Task: find the biaxial strain in the (010) plane that brings the density of Fe2WMoO8 (P2) to 6.189 g/cm³. The result may deviate by 0.010 g/cm³. We compute with PET-OMat-S in UPET. We can run the calculation at -1.6, -0.8, 0, +0.8 and +1.6 %, and at no other setting.

The first run is at 0 %. It gives 6.144 g/cm³. The value so far is too low. We know that stretching a crystal usually lowers its density. The next setting is therefore -1.6 %. It gives 6.237 g/cm³. A straight line through the last two runs reaches the target at about -0.77 %. The nearest available setting is -0.8 %. It gives 6.191 g/cm³. The target of 6.189 g/cm³ is met within the tolerance. The search stops here.